The question is at which pressure the mean nearest-neighbour distance of RuWCN (P-6m2) reaches 2.137 Å, within 0.001 Å. Calculations with PBEsol in VASP answer it. Runs are possible only at the following settings: 0, 3, 6, 9 and 12 GPa.

The search starts at 0 GPa. The result is 2.141 Å. Status: the value is too high. Known relation: pressure usually brings the atoms closer together. Next setting: 6 GPa. Result: 2.132 Å. A straight line through the last two runs reaches the target at about 2.7 GPa. The nearest available setting is 3 GPa. It gives 2.137 Å. This lies within the tolerance. The search ends after three runs.